This section determines, by Stillinger-Weber calculations in LAMMPS 22 Jul 2025, the pressure that brings the volume per atom of ZnS (P6_3mc) to 19.17 Å³ within 0.04 Å³. Calculations are available only at the following settings: 0, 1.5, 3 and 4.5 GPa.

Run 1: at 0 GPa, result 19.75 Å³.

It is known that pressure lowers the volume per atom. With the present value too high, the next run uses 3 GPa and gives 19.15 Å³.

The tolerance is met, and no further runs are needed. The search took two runs.